Finding the pressure that gives SrLi2SiO4 (P3_121) a wanted minimum direct gap

Using PBE in CP2K, we calculate the minimum direct gap of SrLi2SiO4 (P3_121) at several values of the pressure until it reaches 5.58 eV, within 0.03 eV. All structures had been relaxed with PBEsol before the properties were calculated with a different method. Here the available settings are 0, 5, 10 and 15 GPa, and results exist for no others.

The search opens with a run at 5 GPa, which gives 5.35 eV. This is too low, and with a single run it is not clear which way to go, so a second run is made at 10 GPa. It gives 5.52 eV. The direction was right, but the step was too small. Going on to 15 GPa yields 5.66 eV. Since no further setting lies between 10 GPa and 15 GPa, and neither of their results is within the tolerance of the target, no setting satisfies the condition. The closest is 10 GPa, which gives 5.52 eV. Linear interpolation between the two results suggests that 5.58 eV would be met at about 12.1 GPa.

Taken together, the runs described so far are these, listed in the order in which they were performed:

```
pressure (GPa)  minimum direct gap (eV)
5                                  5.35
10                                 5.52
15                                 5.66
```